Here is the question. Which of these 10 crystals of space group Pm has a density of states near the Fermi level of 0.631 states/eV per atom, within 0.020 states/eV per atom? We calculate the density of states near the Fermi level one candidate at a time, with AM05 in SIESTA. From earlier calculations, we already know the volume per atom of each candidate. Here they are.

```
candidate    volume per atom (Å³)
NiPd3Si2Ge2                 14.58
Nb2W3C2N3                   10.39
V2W3C2N3                     9.53
Ta2NbV2CrC4                 11.13
Ta2W3C2N3                   10.38
Ti3NiSi4                    13.64
ZrHfW2Si4                   15.36
ZrTiW2Si4                   14.81
Pd3RuSi2Ge2                 14.80
TiTa2NbV2C4                 11.55
```

Among crystals of space group Pm, earlier results link the two properties. A larger volume per atom mostly comes with a higher density of states near the Fermi level. That guides the next choice. First up is NiPd3Si2Ge2, which gives 0.304 states/eV per atom. That is too low. So we want a crystal whose volume per atom is larger. We take ZrHfW2Si4, with a volume per atom of 15.36 Å³. It gives 0.622 states/eV per atom. This is close enough to 0.631 states/eV per atom. So this crystal is the one we wanted.